Among 10 crystals of space group R3, the search is for one with a formation energy of −0.56 eV/atom within 0.10 eV/atom, using PBEsol calculations in VASP, one candidate at a time. Each candidate's volume per atom, known from earlier calculations, appears in the following table.

| candidate | volume per atom (Å³) |
|---|---|
| Ni4P3S5 | 13.7 |
| Sn3TeSe3S2 | 26.0 |
| LaAlGa2O6 | 10.8 |
| Co4Se7S | 15.4 |
| Sc3Al3WO12 | 10.4 |
| La5LuO9 | 15.4 |
| FeRuSb2O6 | 12.1 |
| Ti2CdSnO6 | 12.3 |
| NbCr2AlSe6 | 19.6 |
| BaScNbPbO6 | 13.6 |

Earlier results for crystals of space group R3 show that those with a larger volume per atom mostly have a higher formation energy, and this guides the choice.

The search opens with Sc3Al3WO12, which gives −3.07 eV/atom.

Too low. Next comes NbCr2AlSe6, whose volume per atom is larger, at 19.6 Å³, and its result is −0.61 eV/atom.

Its value matches the target of −0.56 eV/atom within the tolerance, so the search ends here.